A surface energy of 2.006 J/m², to within 0.060 J/m², is sought among 11 films with (111) faces. Each candidate in turn is calculated with PET-OMat-S in UPET.

For each candidate, the mean nearest-neighbour distance is already known from previous calculations and is tabulated below.

```json
[
  {"candidate": "ScAl3(111)", "crystal structure": "Cu3Au type", "film": "9.4 Å", "mean nearest-neighbour distance (Å)": 2.87},
  {"candidate": "FeCo3(111)", "crystal structure": "Cu3Au type", "film": "4.0 Å", "mean nearest-neighbour distance (Å)": 2.42},
  {"candidate": "InNi3(111)", "crystal structure": "Cu3Au type", "film": "8.6 Å", "mean nearest-neighbour distance (Å)": 2.55},
  {"candidate": "Al2Pt(111)", "crystal structure": "antifluorite", "film": "13.6 Å", "mean nearest-neighbour distance (Å)": 2.54},
  {"candidate": "Ni(111)", "crystal structure": "fcc", "film": "8.0 Å", "mean nearest-neighbour distance (Å)": 2.46},
  {"candidate": "Ag2Ru(111)", "crystal structure": "antifluorite", "film": "7.2 Å", "mean nearest-neighbour distance (Å)": 2.63},
  {"candidate": "Fe(111)", "crystal structure": "bcc", "film": "10.5 Å", "mean nearest-neighbour distance (Å)": 2.40},
  {"candidate": "LaB6(111)", "crystal structure": "Pm-3m", "film": "9.5 Å", "mean nearest-neighbour distance (Å)": 1.83},
  {"candidate": "Cs2ZrI6(111)", "crystal structure": "Fm-3m", "film": "20.0 Å", "mean nearest-neighbour distance (Å)": 3.17},
  {"candidate": "Co(111)", "crystal structure": "fcc", "film": "4.1 Å", "mean nearest-neighbour distance (Å)": 2.40},
  {"candidate": "Mg2Ge(111)", "crystal structure": "antifluorite", "film": "3.7 Å", "mean nearest-neighbour distance (Å)": 2.73}
]
```

Among films with (111) faces, a larger mean nearest-neighbour distance has mostly gone with a lower surface energy in earlier results, and the choice of candidates is guided by this.

1. The first calculation, for Mg2Ge(111), yields 0.572 J/m².
2. Too low, so the search moves to a smaller mean nearest-neighbour distance. Co(111), at 2.40 Å, yields 2.030 J/m².

The crystal sought has therefore been found, after two runs.